**Searching sheets that contain bromine for a given ionisation energy**

Which crystal, of 9 sheets that contain bromine, reaches an ionisation energy of 6.16 eV, within 0.04 eV? Candidates are calculated singly with PBEsol in CP2K 2026.2.

Below is the band gap for each candidate, as found in earlier calculations.

```
candidate   band gap (eV)
ZnSnBr6               1.9
ZnGeBr6               1.3
Na2ReI4Br2            0.9
Na2ReBr6              1.1
ZnSnI2Br4             1.4
Na2ReI3Br3            1.0
Na2ReIBr5             1.1
ZnSnI4Br2             1.0
HgBr2                 2.1
```

In earlier results for sheets that contain bromine, band gap and ionisation energy mostly rise together. A candidate with a larger band gap is therefore expected to have a higher ionisation energy. The search starts with Na2ReI3Br3, which gives 5.97 eV. The result falls short of the target, so a crystal with a larger band gap follows. Na2ReBr6, with 1.1 eV, gives 6.14 eV. A match. Search finished after two runs.